Tuning the lattice parameter c of Nb2Co7 (C2/m) by pressure

We search for the pressure that brings the lattice parameter c of Nb2Co7 (C2/m) to 5.9587 Å ± 0.0080 Å, using PBEsol in VASP. Only 0, 5, 10 and 15 GPa can be used as settings for the runs.

The first run, at 0 GPa, gives 6.0706 Å. The current value is too high. It is known that pressure usually shortens the lattice parameters. Accordingly, 10 GPa comes next and yields 5.9765 Å. The direction is right, so the search continues further, to 15 GPa, and obtains 5.9361 Å. Neither 10 GPa nor 15 GPa gives a result within the tolerance, although the target of 5.9587 Å lies between them and no setting exists in between. The best is 10 GPa, with 5.9765 Å. A straight line through both results meets the target at roughly 12.2 GPa.